Screening crystals of four elements for a target effective hole mass

Among 12 crystals of four elements, we look for one whose effective hole mass equals 1.624 mₑ, within 0.070 mₑ, calculating one candidate after another with LDA in SIESTA. The crystal structures come from a prior relaxation with PBE. The table below collects the minimum direct gap of the candidates from earlier calculations.

| candidate | structure | minimum direct gap (eV) |
|---|---|---|
| MgCd3HgTe5 | Imm2 | 0.42 |
| ScGa2BP4 | Pm | 0.86 |
| Li2TaAsO6 | R3 | 2.96 |
| ZnCdSn2O6 | R3 | 1.06 |
| YAlIn2N4 | Cm | 0.93 |
| Na2TaAsO6 | R-3 | 2.22 |
| SrLi2Nb2O7 | I4/mmm | 1.91 |
| ZrSi2GeO8 | I-4m2 | 0.95 |
| ZrSi2GeO8 | P2/m | 1.22 |
| YScAlN3 | I4mm | 0.45 |
| SrTiAl2O6 | P4/mmm | 0.83 |
| Rb2SrPbBr6 | P2_1/c | 2.50 |

The search draws on earlier results for crystals of four elements, which show that a larger minimum direct gap mostly comes with a larger effective hole mass.

The first candidate is ScGa2BP4, with an effective hole mass of 0.691 mₑ. To bring the result up toward the target, we choose a larger minimum direct gap: SrLi2Nb2O7 with 1.91 eV, giving 1.642 mₑ. With this result, the crystal matches the target, and the search finishes.